**Locating the pressure at which Si6GeSn (P-42m) reaches a target density**

Target: a density of 3.36 g/cm³ for Si6GeSn (P-42m), within 0.01 g/cm³. Variable: pressure. Method: PBE in VASP. The available settings are limited to 0, 0.5, 1, 1.5 and 2 GPa.

At 1.5 GPa the result is 3.38 g/cm³. The value is too high. Since pressure raises the density, the next setting is 1 GPa, which gives 3.36 g/cm³. The result lies within tolerance. Total: two runs.